The target is a density of 9.893 g/cm³ ± 0.020 g/cm³ for Al2CuIr (Cmme). The required biaxial strain in the (010) plane is found from PET-OMAD-S runs in UPET 0.3.1. Calculations are available only at -1.2, 0, +1.2 and +2.4 %.

The run at 0 % returns 9.722 g/cm³. The result so far is too low. Given that stretching a crystal usually lowers its density, -1.2 % is run next and yields 9.886 g/cm³. With this result within tolerance, the search for 9.893 g/cm³ ends.